# Search among crystals that contain sulfur for a given band gap

Using MS2 in VASP 6.6.1, the band gap is calculated for candidates from 12 crystals that contain sulfur in turn until one lies within 0.10 eV of 1.49 eV. Earlier calculations give the formation energy for every candidate, as shown in the following table.

\begin{tabular}{lrr}
\hline
candidate & structure & formation energy (eV/atom) \\
\hline
Cs2Y2S3O & Pm & -2.165 \\
Cd5Te2Se2S & Imm2 & -0.492 \\
GeS & rock salt & -0.184 \\
MgCdHg2SeS3 & Pm & -0.577 \\
Y2Tl2S3O & Pm & -1.809 \\
K2Y2S3O & Pm & -2.220 \\
Cd5HgTe3S3 & P3m1 & -0.380 \\
Ge4TeS3 & Pm-3m & -0.076 \\
Rb2Y2S3O & Pm & -2.187 \\
CdHgSeS & Pmm2 & -0.361 \\
K4TaNb3S12 & R3m & -1.001 \\
Hf2SN & Pmm2 & -1.423 \\
\hline
\end{tabular}

The candidates are crystals that contain sulfur. For such crystals that contain sulfur, earlier results link a higher formation energy with a smaller band gap in most cases. The choice relies on this link.

The first candidate is Cs2Y2S3O, with a band gap of 2.33 eV.

The result is too high, so the next candidate has a higher formation energy: Hf2SN, at -1.423 eV/atom. It gives 0.00 eV.

Fitting a straight line to the last two points gives a target formation energy near -1.897 eV/atom. Y2Tl2S3O, with -1.809 eV/atom, is the nearest candidate left and gives 1.49 eV.

This crystal meets the target, which ends the search.